Task: among 9 films that contain mercury, find one with an electron affinity of 3.66 eV ± 0.06 eV. Candidates are calculated one by one with HSE06 in VASP 6.6.1. Relaxation of the structures had been done with r2SCAN in advance.

From earlier calculations, the band gap is available for every candidate. These values are tabulated below.

<table>
<tr><th>candidate</th><th>crystal structure</th><th>film</th><th>band gap (eV)</th></tr>
<tr><td>ZnHgS2(10-10)</td><td>P6_3mc</td><td>10.2 Å</td><td>1.7</td></tr>
<tr><td>ZnHgSe2(11-20)</td><td>R3m</td><td>6.2 Å</td><td>2.0</td></tr>
<tr><td>ZnCd2Hg3Te3S3(010)</td><td>Cm</td><td>19.5 Å</td><td>0.9</td></tr>
<tr><td>GaHgSbTe(11-20)</td><td>R3m</td><td>11.1 Å</td><td>1.2</td></tr>
<tr><td>CdHgSeS(11-20)</td><td>P3m1</td><td>4.2 Å</td><td>2.7</td></tr>
<tr><td>Ag2HgGeSe4(100)</td><td>I-42m</td><td>11.8 Å</td><td>1.5</td></tr>
<tr><td>MgHg2Te2S(11-20)</td><td>P3m1</td><td>8.9 Å</td><td>1.8</td></tr>
<tr><td>HgS(110)</td><td>zinc blende</td><td>16.7 Å</td><td>1.0</td></tr>
<tr><td>BeCdHgSe3(11-20)</td><td>P3m1</td><td>4.1 Å</td><td>2.9</td></tr>
</table>

For films that contain mercury, a larger band gap has mostly been found together with a smaller electron affinity in earlier results. The next candidate was selected on this basis.

HgS(110) is calculated first: 5.04 eV. This is too high, so a crystal with a larger band gap is taken next: CdHgSeS(11-20), with 2.7 eV. It gives 3.63 eV. The crystal sought is therefore this one. No further candidates were examined.